### Searching crystals of space group P3m1 for a crystal with a wanted maximum zone-centre phonon frequency without LO shift

Which of 8 crystals of space group P3m1 has a maximum zone-centre phonon frequency without LO shift of 932.02 cm⁻¹, within 20.00 cm⁻¹? We calculate the maximum zone-centre phonon frequency without LO shift one candidate at a time with WC in SIESTA. We start from the volume per atom of the candidates, as found in earlier calculations.

| candidate | volume per atom (Å³) |
|---|---|
| MgSnN2 | 14.451 |
| SiC | 10.495 |
| CsKHfF6 | 17.258 |
| CdHgSeS | 27.352 |
| Sn2SeS | 26.742 |
| ScCuNF | 14.455 |
| Zn2HgTe2Se | 28.895 |
| Zn3HgSeS3 | 21.873 |

In earlier results for crystals of space group P3m1, candidates with a larger volume per atom were mostly those with a lower maximum zone-centre phonon frequency without LO shift. This informs which one we try next.

Our first calculation, for Zn3HgSeS3, yields 338.16 cm⁻¹. Since the value falls short, we try SiC, whose volume per atom is smaller at 10.495 Å³. It gives 928.51 cm⁻¹. SiC meets the target with 928.51 cm⁻¹, after two runs.